Searching crystals that contain niobium for the desired density of states near the Fermi level

This section follows a search through 15 crystals that contain niobium for a density of states near the Fermi level of 0.704 states/eV per atom, with a tolerance of 0.030 states/eV per atom, where each candidate was calculated in turn with PBEsol in VASP 6.6.1. Known from earlier work, the volume per atom of each candidate appears in the table below.

| candidate | structure | volume per atom (Å³) |
|---|---|---|
| NbZn | P4/mmm | 15.51 |
| Nb3GeSnC3 | Pm | 16.77 |
| HfTiNbN3 | Imm2 | 10.44 |
| Ta2Nb3 | R-3m | 17.54 |
| Ti2Ta2NbRu5 | P4/mmm | 15.00 |
| Nb6W | Fmmm | 17.13 |
| Nb3Au4 | I4/mmm | 17.15 |
| ScNbGa2 | Pmm2 | 17.74 |
| Nb3VWC5 | R3m | 10.41 |
| Ti2NbNi2Si3 | Pm | 13.72 |
| Zr2HfNbN4 | R3m | 11.34 |
| Ti2NbMoSi4 | Pmm2 | 14.65 |
| NbMo3 | Immm | 15.82 |
| NbS | I4_1md | 15.13 |
| SrCaNb2O6 | I-42m | 12.55 |

For crystals that contain niobium, previous results indicate that the density of states near the Fermi level is mostly higher when the volume per atom is larger, and the search made use of this. Starting with Ti2NbMoSi4, the calculation yields 0.500 states/eV per atom. As the result falls short of the target, Nb3GeSnC3, with a larger volume per atom of 16.77 Å³, is calculated next and gives 0.383 states/eV per atom. The value for Nb3GeSnC3 runs counter to the rule of thumb and moves away from the target, so the volume per atom alone does not settle the matter, and the search continues. Since the result lies below the target, the next candidate has a larger volume per atom. It is ScNbGa2, at 17.74 Å³, and it gives 0.700 states/eV per atom. The value is close enough to 0.704 states/eV per atom to identify this crystal as the one sought, after three runs.